### Which of the crystals of space group Pmm2 has the wanted mean nearest-neighbour distance

The search covers 10 crystals of space group Pmm2. The goal is a mean nearest-neighbour distance of 2.6017 Å, within 0.0200 Å. Each candidate is calculated in turn with PBEsol in GPAW 26.7.0.

The mean atomic mass of each candidate is already known:

| candidate | mean atomic mass (u) |
|---|---|
| Nb4ZnAl6Ag2Si3 | 56.2 |
| In2NiAu4Sn | 149.4 |
| Al2Ga2SbAs3 | 67.5 |
| In4As3P | 89.4 |
| TiNbAl4Ni2 | 45.8 |
| CoNiSi2 | 43.4 |
| Mg8Te7Se | 72.9 |
| ZrTiGe2O6 | 38.0 |
| Zr3TiSe8 | 79.4 |
| ZrMoSnC | 79.5 |

Earlier results on crystals of space group Pmm2 give a trend. Where the mean atomic mass is higher, the mean nearest-neighbour distance is mostly larger. The choice of candidate follows it.

The search starts with CoNiSi2, whose mean nearest-neighbour distance is 2.3430 Å. The result lies below the target. Next is ZrMoSnC, with a higher mean atomic mass of 79.5 u. It gives 2.2439 Å. The rule of thumb fails for ZrMoSnC, since the result moved away from the target. More than the mean atomic mass plays a role. The search goes on. The next candidate, In2NiAu4Sn, has a higher mean atomic mass, namely 149.4 u, since the last result was too low. Its value is 2.7265 Å. That is too high. The next candidate has a lower mean atomic mass. It is In4As3P, at 89.4 u, and it gives 2.5897 Å. This is the crystal that was sought. The search ends.